A search over pressure for the wanted Drude plasma energy of NiAs (NiAs type)

Here is the question. At which pressure does the Drude plasma energy of NiAs (NiAs type) reach 6.809 eV, within 0.020 eV? We answer it with PBEsol calculations in the unnamed code. There are runs at 0, 5, 10 and 15 GPa. Those are the only settings we can use.

First try: 0 GPa. That gives 6.496 eV. At the extreme setting used first, the computed value is too low. The remaining settings lie on a single side, and 10 GPa is taken next. It gives 6.813 eV. This meets the target 6.809 eV within the tolerance. No more runs are needed. An interpolation between the runs puts exactly 6.809 eV at roughly 9.87 GPa.